Target: an elastic constant C13 of 37.04 GPa, within 1.00 GPa, among 11 crystals that contain cadmium. Each candidate is calculated in turn with PW91 in SIESTA 5.4.2. The table lists the mean nearest-neighbour distance of the candidates, taken from earlier calculations.

| candidate | structure | mean nearest-neighbour distance (Å) |
|---|---|---|
| HgCdTe2 | P3m1 | 2.8463 |
| Cd2SeS | R3m | 2.5980 |
| ZnCd2S3 | I-4m2 | 2.4789 |
| ZnCd2Te3 | I-4m2 | 2.7881 |
| HgCdSe2 | P3m1 | 2.6732 |
| CdHgS2 | P3m1 | 2.5580 |
| CdSe | wurtzite | 2.6671 |
| Mg2CdSb2 | P-3m1 | 2.9381 |
| Cd3TeSeS | P3m1 | 2.6563 |
| MgCdAsCl | P-6m2 | 2.6827 |
| Mg2ZnCdO4 | P4mm | 2.1240 |

Among crystals that contain cadmium, a larger mean nearest-neighbour distance has mostly gone with a lower elastic constant C13 in earlier results. The search uses this as a guide. First, MgCdAsCl is calculated: 19.92 GPa. To raise the result, ZnCd2S3 is chosen for its smaller mean nearest-neighbour distance of 2.4789 Å. It gives 53.75 GPa. By a straight line through the two latest results, the target lies near a mean nearest-neighbour distance of 2.5796 Å. Cd2SeS, at 2.5980 Å, is nearest and gives 36.21 GPa. This lies within tolerance, so this crystal is the one sought.